## Search of crystals of three elements for a target Young's modulus

This memo records a search among 14 crystals of three elements for a Young's modulus of 22.45 GPa within 5.00 GPa, calculating one candidate at a time with vdW-DF-cx in SIESTA.

Known volumes per atom of the candidates, from earlier calculations, are as follows.

```
candidate	structure	volume per atom (Å³)
CaMgGe	half-Heusler	25.73
Sc3CdC	Pm-3m	18.44
K5ICl4	R-3m	33.67
Na2BrF	P4/mmm	21.46
LiIn2Pt	Heusler	17.88
Li2InPd	F-43m	16.29
KPbCl3	cubic perovskite	34.65
Zn2IN	P3m1	19.77
GaInS2	P6_3mc	23.90
Zn4Te3Se	P-43m	27.70
AgAuPd2	C2/m	15.80
MgHgS2	R3m	24.60
HfTiO4	I4_1md	11.49
MgCdSe2	R-3m	21.93
```

For crystals of three elements, earlier results show that those with a larger volume per atom mostly have a lower Young's modulus. The next candidate is chosen on this basis.

1. Starting with Zn2IN, the calculated Young's modulus is 53.28 GPa.
2. Since the value exceeds the target, GaInS2 is chosen next for its larger volume per atom of 23.90 Å³. Result: 48.99 GPa.
3. The result is above the target, so the next candidate has a larger volume per atom: Zn4Te3Se, at 27.70 Å³. It gives 62.40 GPa.
4. The rule of thumb fails for Zn4Te3Se, whose result moved away from the target. The volume per atom is not the sole influence. Further candidates follow. Since the value exceeds the target, K5ICl4 is chosen next for its larger volume per atom of 33.67 Å³. Result: 22.78 GPa.

The target of 22.45 GPa is met by this crystal, and the search stops here.